To find which of 13 crystals of three elements has a minimum direct gap within 0.20 eV of 1.05 eV, I calculated the candidates in turn with PBE, using the unnamed plane-wave code. The mean atomic mass is already known for every candidate, and I list it below.

```
candidate                  mean atomic mass (u)
ZrGeO3 (cubic perovskite)                 42.37
Li2SnF6 (P-31m)                           27.40
Zr2TiO6 (P-3m1)                           36.26
LiTaS3 (R3c)                              56.81
CdSnF6 (R-3)                              43.14
Sc4InN5 (I4/mmm)                          36.47
ZnCdP4 (F222)                             50.28
Sc3V3N8 (P-6)                             28.55
Si2N2O (Cmc2_1)                           20.04
Zn3CdO4 (Pm)                              46.57
Ba3Zr2S7 (I4/mmm)                         68.24
HfTiO4 (P-3m1)                            48.39
Ti2GeO6 (C2)                              29.37
```

I chose with one rule in mind: for crystals of three elements, earlier results show the mean atomic mass and the minimum direct gap mostly move in opposite directions, so a higher mean atomic mass points to a smaller minimum direct gap.

The first crystal I calculated was Zr2TiO6, which gave 2.03 eV. Too high. Next I took CdSnF6, whose mean atomic mass is higher (43.14 u), and got 3.91 eV. CdSnF6 went the wrong way, contrary to what I expected from its mean atomic mass. So mean atomic mass is only part of the picture, and I continued. To bring the result down, we choose LiTaS3, whose mean atomic mass of 56.81 u is higher. Its result is 0.93 eV. That makes this the crystal I was after, matching 1.05 eV closely enough.